Among 9 crystals that contain arsenic, we looked for a crystal whose mean nearest-neighbour distance came to 2.635 Å, to within 0.010 Å, running PBEsol in the unnamed plane-wave code for one candidate at a time.

The mean atomic mass of every candidate was already known and was listed as follows.

```
candidate            mean atomic mass (u)
Be2GeSnAs4 (I-4)                     63.6
SbAs3 (Pm)                           86.6
Al4Ga2In2As5N3 (Pm)                  55.9
AlGaInAs3 (C222_1)                   72.7
AlAs (Pa-3)                          51.0
NaFeAs (P4/nmm)                      51.3
Nb3As (Pm-3n)                        88.4
AlIn5As3P3 (Pm)                      76.6
AlInSn4As2 (P-6m2)                   95.8
```

For crystals that contain arsenic, earlier results suggested that when the mean atomic mass was higher, the mean nearest-neighbour distance was mostly larger too. That steered the choice.

Our first calculation was for AlIn5As3P3 and gave a mean nearest-neighbour distance of 2.516 Å.

The value was too low. Next came SbAs3, a crystal with a higher mean atomic mass (86.6 u), and it gave 2.576 Å.

That was too low, so the next crystal had a higher mean atomic mass. It was Nb3As, with 88.4 u, and it gave 2.616 Å.

To bring the value up, the next pick had a higher mean atomic mass. It was AlInSn4As2, whose mean atomic mass was 95.8 u, and the result was 2.869 Å.

We stopped the search without a match. Going by the rule that guided it and what we had already computed, the mean atomic mass had to land between 88.4 u and 95.8 u to reach 2.635 Å. No candidate we hadn't tried yet sat in that window. Of everything we ran, Nb3As came closest, with 2.616 Å.